We look for the strain along [001] under uniaxial stress at which LiFeP (P4/nmm) has a mean nearest-neighbour distance of 2.345 Å. A difference of 0.003 Å is allowed. The runs use PET-MAD-S 1.6 in UPET. The choice is limited to -3, -1.5, 0, +1.5 and +3 %. A run at a setting in between is not possible.

The first setting is 0 %. It gives 2.329 Å.

With the value too low, and knowing that stretching a crystal usually moves its atoms apart, we choose +1.5 %. This run gives 2.344 Å.

It is within the tolerance. So two runs were enough to reach the target.